**Finding the pressure that gives Al6GaN7 (R3m) a target mean nearest-neighbour distance**

Our aim is a mean nearest-neighbour distance of 1.84 Å for Al6GaN7 (R3m), within 0.01 Å. The setting to vary is the pressure, and each run is a SevenNet-l3i5+D3(BJ) calculation in SevenNet. Runs can be done at 0, 5, 10 and 20 GPa, but not at any setting in between or beyond.

The search begins at 0 GPa, with a result of 1.89 Å. The value we have is too high, and we know that pressure usually brings the atoms closer together. That points us to 5 GPa. This run gives 1.88 Å. A linear estimate from the last two runs points to about 25.0 GPa. We use 20 GPa, the nearest setting we can run, and obtain 1.84 Å. That meets the target of 1.84 Å. The search is complete after three runs.